The aim is to find the biaxial strain in the (111) plane at which LaAlO3 (cubic perovskite) has an in-plane stress of 8.9 GPa, to within 1.0 GPa. Runs are made with r2SCAN in the unnamed code. The available settings are -2, -1, +1 and +2 %. Runs at other values are not possible.

The first run, at +1 %, gives 4.7 GPa. So far the result is too low. From physics we know that more stretching needs more tensile stress. Following that, the next run is at +2 %, which gives 9.1 GPa. Since this lies within the tolerance, the setting is accepted and the search ends.